Shear modulus across crystals that contain antimony: finding a crystal with a set value

Suppose a shear modulus of 17.5 GPa is required, within 2.0 GPa. Which of 9 crystals that contain antimony provides it? We calculate candidates one at a time, using UPET with PET-OMat-S.

The mean nearest-neighbour distance of each candidate is known from earlier calculations and is listed in the table below.

| candidate | mean nearest-neighbour distance (Å) |
|---|---|
| AlIn4Sb5 (R3m) | 2.816 |
| AlGa5Sb3As3 (R3) | 2.549 |
| GaIn3Bi2Sb2 (Cm) | 2.823 |
| Al2GaSbN2 (P2_1) | 2.065 |
| Ga4SbAs2P (P-42m) | 2.479 |
| Al3SbAs2 (P3m1) | 2.515 |
| Al4SbAs2N (Pm) | 2.227 |
| AlGa5Sb4As2 (Cm) | 2.576 |
| FeCo6Sb (P4/mmm) | 2.487 |

Earlier results for crystals that contain antimony show that those with a larger mean nearest-neighbour distance mostly have a lower shear modulus. This guides the choice of the next candidate.

A first calculation on Ga4SbAs2P returns 37.4 GPa. To bring the value down, AlIn4Sb5 is calculated (mean nearest-neighbour distance 2.816 Å, larger): 17.9 GPa. The search ends with AlIn4Sb5 at 17.9 GPa, after two runs.